For 10 crystals of space group Cmcm, the question is which one reaches a refractive index of 1.95 within 0.03. One candidate after another is calculated with r2SCAN, using the unnamed plane-wave code.

Known from earlier calculations, the band gap of the candidates is as follows.

| candidate | band gap (eV) |
|---|---|
| BaMgSO | 3.02 |
| TlPbI3 | 2.53 |
| BaSr2O3 | 3.18 |
| RbBF4 | 8.44 |
| MgGeO3 | 3.68 |
| Ba2SrO3 | 3.05 |
| SrO2 | 3.00 |
| NaBF4 | 9.11 |
| MgSnO3 | 2.82 |
| MgSiO3 | 6.02 |

For crystals of space group Cmcm, earlier results indicate that the refractive index is mostly lower where the band gap is larger. This trend guides the choice.

Calculation begins with SrO2, which gives 1.63. A smaller band gap is needed after this low result, and TlPbI3, at 2.53 eV, is calculated next, giving 2.42. A straight line through the last two results places the target at a band gap of about 2.81 eV. Of the remaining candidates, MgSnO3 comes closest (2.82 eV), and it gives 1.95. That crystal meets the target of 1.95, and the search stops here.